## Minimum direct gap as a selection criterion for crystals that contain gallium

This section describes a search among 12 crystals that contain gallium for a minimum direct gap of 1.87 eV, with a tolerance of 0.09 eV. Calculations are performed with LDA in GPAW, one candidate at a time. These calculations were performed on structures that had already been relaxed at the PBE+D3(BJ) level.

For all candidates, the mean atomic mass is available in advance, as listed below.

| candidate | mean atomic mass (u) |
|---|---|
| AlGaCl6 (C2) | 39 |
| GaAuBr4 (C2/m) | 98 |
| AlGa2B3N6 (Amm2) | 24 |
| Al2GaInSe6 (Cm) | 71 |
| Ga3InS4 (P3m1) | 57 |
| LiGaNCl (R3m) | 32 |
| Ga2TeSe (P3m1) | 87 |
| Ga5InTe6 (Cm) | 102 |
| Al3Ga5S8 (P3m1) | 43 |
| AlGaBN3 (P6_3mc) | 25 |
| Al3Ga5Se8 (P3m1) | 66 |
| Al2GaBN4 (Pmm2) | 24 |

Candidates are selected using a trend found in earlier results for crystals that contain gallium: those with a higher mean atomic mass mostly have a smaller minimum direct gap.

As the first candidate, Al2GaBN4 is calculated, and its minimum direct gap comes out as 2.63 eV. The last result exceeds the target. A candidate with a higher mean atomic mass is therefore calculated: Al3Ga5S8 (43 u), which yields 1.78 eV. With this result inside the tolerance, the crystal is identified as the one sought, after two runs.